The aim was to find the pressure at which the mean nearest-neighbour distance of ZrSi2GeO8 (C2/m) reached 1.8116 Å, within 0.0009 Å. This was answered with MS2 calculations in VASP. Runs were possible only at the following settings: 0, 2, 4, 6 and 8 GPa.

The run at 2 GPa came first and gave 1.8202 Å. The value so far was too high. Since pressure usually brings the atoms closer together, the next run used 6 GPa, which gave 1.8115 Å. The result fell within the tolerance, and no further runs were needed.